The task is to find the pressure at which ZnCd4HgS6 (Cm) has a density of 5.207 g/cm³, to within 0.020 g/cm³. The calculations use SevenNet-0 in SevenNet 0.13.0. The data set covers the settings 0, 1, 2, 3 and 4 GPa and no others.

At 0 GPa, the starting point, the result is 4.962 g/cm³.

The value so far is too low. Since pressure raises the density, the next setting to try is 2 GPa, which gives 5.134 g/cm³.

A straight line through the last two runs reaches the target at about 2.8 GPa. The nearest available setting is 3 GPa, which gives 5.213 g/cm³.

This meets the target within the tolerance, and the search stops after three runs.